To find where the density of B3P2N (Imm2) comes to 2.956 g/cm³, within 0.010 g/cm³, we vary the biaxial strain in the (100) plane and calculate each setting with GFN1-xTB in tblite. We can compute the crystal only at 0, +1, +2 and +3 %.

We start at 0 % and obtain 3.080 g/cm³. So far the result is too high, and physics points the way: stretching a crystal usually lowers its density. The search therefore tries +1 % and obtains 3.030 g/cm³. Still short of the target, we push on to +2 %, which returns 2.980 g/cm³. The change moved the result toward the target but not all the way. A run at +3 % gives 2.930 g/cm³. No setting meets the target. The neighbours +2 % and +3 % bracket 2.956 g/cm³, but both miss it by more than the tolerance allows. Of the two, +2 % comes closest with 2.980 g/cm³, and a straight line between them crosses the target near +2.5 %.